### Picking a crystal by its net spin moment per atom from crystals that contain cobalt

Task: among 14 crystals that contain cobalt, find one with a net spin moment per atom of 0.83 μB ± 0.05 μB. Each candidate is calculated separately with BLYP in Quantum ESPRESSO. Before the property calculations, each structure was relaxed with PBEsol. Earlier calculations give the following densities of states near the Fermi level for the candidates.

| candidate | DOS within 0.2 eV of the Fermi level (states/eV per atom) |
|---|---|
| Fe3CoB4 (Pm) | 0.70 |
| FeCo (CsCl type) | 0.74 |
| ZnCo (P6/mmm) | 0.68 |
| ScMnCo (Imma) | 0.91 |
| Mg2Fe3Co3C2 (P4mm) | 0.68 |
| CoNiSb2O6 (P4mm) | 0.42 |
| GaCo3Ge2 (P6/mmm) | 0.86 |
| Co3Cu (P-6m2) | 0.96 |
| Al2CoNi (P4/mmm) | 0.57 |
| Al3CoNiRh (P4mm) | 0.45 |
| CoRu (CsCl type) | 1.76 |
| CoNiBi2O6 (P4mm) | 0.39 |
| CoRu (R-3m) | 1.33 |
| FeCoCuPd (Pmmm) | 0.81 |

In earlier results for crystals that contain cobalt, densities of states near the Fermi level and net spin moments per atom mostly rise together: a higher density of states near the Fermi level, a larger net spin moment per atom. The selection follows this trend.

CoNiSb2O6 comes first and gives 0.11 μB. The value falls short of the target, so the next candidate has a higher density of states near the Fermi level. GaCo3Ge2, at 0.86 states/eV per atom, gives 0.08 μB. The result for GaCo3Ge2 moved away from the target, against the rule of thumb, so the density of states near the Fermi level is not all that matters. Since that is too low, CoRu (R-3m), with a higher density of states near the Fermi level of 1.33 states/eV per atom, is next. Result: 0.51 μB. A straight line through the last two results puts the target at a density of states near the Fermi level of about 1.68 states/eV per atom. Nearest among the rest is CoRu (CsCl type) (1.76 states/eV per atom), which gives 0.82 μB. This is the crystal that was looked for. Total: four runs.